At which pressure does the band gap of Sc2Sn2O7 (Fd-3m) reach 2.88 eV, within 0.01 eV? Calculations with PBE in VASP 6.6.1 answer this. Calculations are available only at the following settings: 0, 3, 6 and 12 GPa.

The first run, at 0 GPa, gives 2.74 eV. The opening run took the outermost setting and fell short of the target. This leaves a single direction open. Moving to 6 GPa gives 2.88 eV. The result is close enough to the target of 2.88 eV, and the search stops here.